### Candidate search for a given mean nearest-neighbour distance among crystals that contain germanium

Which of 10 crystals that contain germanium has a mean nearest-neighbour distance of 1.9242 Å, within 0.0300 Å? The mean nearest-neighbour distance is calculated with SevenNet-0 in SevenNet 0.13.0 for one candidate at a time.

Candidates and their known mean atomic mass:

| candidate | structure | mean atomic mass (u) |
|---|---|---|
| SiGe5P8 | Pm | 45.6 |
| Ge3Sn | R3m | 84.1 |
| EuIr2Ge2 | I4/mmm | 136.3 |
| ZrHfGe2O8 | I-4 | 45.2 |
| Ta2Si3Ge | C2 | 86.5 |
| Hf2V2Si3Ge | Pm | 77.0 |
| ZnGeO3 | R-3 | 37.2 |
| Ti2TaPd3Si2Ge | Pm | 80.5 |
| Ge3As4 | I-43d | 73.9 |
| ZnGeN2 | P2_1/c | 41.5 |

Guide for the choice: in earlier results on crystals that contain germanium, those with a higher mean atomic mass mostly had a larger mean nearest-neighbour distance.

Candidate 1, Ge3As4: mean nearest-neighbour distance 2.4935 Å. Too high. Next is ZnGeN2, with the lower mean atomic mass of 41.5 u, giving 1.9068 Å. ZnGeN2 meets the target of 1.9242 Å with 1.9068 Å, after two runs.